I sought the share of Te replaced by Se at which the density of HgTe (zinc blende) comes to 7.64 g/cm³ with a tolerance of 0.01 g/cm³, running PBE+D4 calculations in CP2K at several settings. Calculations are available only at the following settings: 0, 25, 50, 75 and 100 %.

I started the search at 100 %, where the value comes out as 7.79 g/cm³. I began at one end of the range of settings, and the result there was too high. All remaining candidates lie on the opposite side, so the second run uses 75 %. It gives 7.76 g/cm³. The direction was right, the distance too small. Going on to 25 %, I find 7.68 g/cm³. The last step went in the right direction but not far enough, so I moved further, to 0 %. This gives 7.64 g/cm³. This meets the target of 7.64 g/cm³ within the tolerance, which concludes the search.

The following table gathers the runs described above in the order in which they were made.

\begin{tabular}{lr}
\hline
share replaced (\%) & density (g/cm³) \\
\hline
100 & 7.79 \\
75 & 7.76 \\
25 & 7.68 \\
0 & 7.64 \\
\hline
\end{tabular}